At which pressure does the band gap of Be4Te3Se (P-4m2) come to 1.58 eV, within 0.01 eV? We answer this with PBEsol runs in VASP. The only settings we can calculate are 0, 2, 4 and 6 GPa.

We start at 0 GPa and get 1.73 eV. At the extreme setting tried first, the value is too high, so only one direction is open. The next run takes 2 GPa and returns 1.66 eV. A straight line through the last two runs reaches the target at about 4.3 GPa. The nearest available setting is 4 GPa, and it gives 1.58 eV. This meets the target of 1.58 eV, so no further runs are needed.

The following table collects the runs above in chronological order.

\begin{tabular}{lr}
\hline
pressure (GPa) & band gap (eV) \\
\hline
0 & 1.73 \\
2 & 1.66 \\
4 & 1.58 \\
\hline
\end{tabular}